## The effective hole mass of crystals of space group R3m: a targeted search

The question addressed here is which of 8 crystals of space group R3m has an effective hole mass of 0.17 mₑ, within 0.01 mₑ. The effective hole mass is calculated with PBEsol in the unnamed code, one candidate at a time. The following table lists the minimum direct gap of the candidates, taken from earlier calculations.

```
candidate,minimum direct gap (eV)
GeTe,0.524
Zn4PbS5,1.101
Mg2BeCd2Te5,1.418
Y2ScInN4,1.430
Zn4PbTe5,1.173
MgPb3Te2Se2,0.523
Zn4PbSe5,1.118
BeCd4Te4Se,0.541
```

Within crystals of space group R3m, earlier results show a larger effective hole mass mostly accompanying a larger minimum direct gap, which guides the selection.

For Zn4PbS5, the first candidate, the calculated effective hole mass is 0.54 mₑ.

As the value exceeds the target, the next candidate is chosen with a smaller minimum direct gap. This is MgPb3Te2Se2 (0.523 eV), which yields 0.15 mₑ.

A straight line through the last two results puts the target at a minimum direct gap of about 0.553 eV. Of the remaining candidates, BeCd4Te4Se comes nearest (0.541 eV), and it gives 0.17 mₑ.

Having reached the target after three runs, the search ends with this crystal.